This search varies the biaxial strain in the (001) plane for RbMnTe2 (I-4m2). The target mean nearest-neighbour distance is 2.864 Å, within 0.001 Å. Each run is a calculation with PBEsol in GPAW 26.7.0. Calculations can be done at -1.5, 0, +1.5 and +3 % and at no other setting.

Run 1 is at 0 %. It gives 2.867 Å. The value so far is too high. Since stretching a crystal usually moves its atoms apart, the next setting is -1.5 %. It gives 2.864 Å. This lies within the tolerance. The search is complete after two runs.